# On the biaxial strain in the (110) plane at which Ga2Pt (antifluorite) attains a set volume per atom

At which biaxial strain in the (110) plane does the volume per atom of Ga2Pt (antifluorite) come to 16.93 Å³, within 0.02 Å³? Calculations with LDA, run in VASP 6.6.1, are used to answer this. Calculations are possible at -2, -1, 0, +1 and +2 % and at no other setting.

The search begins at -2 %, which gives 16.68 Å³.

So far the result is too low. It is known that stretching a crystal usually gives it more volume. The next setting was therefore -1 %, which gave 16.82 Å³.

A straight line through the last two runs reaches the target at about -0.2 %. The nearest available setting, 0 %, gives 16.93 Å³.

This is within the tolerance of the target, and the search ends.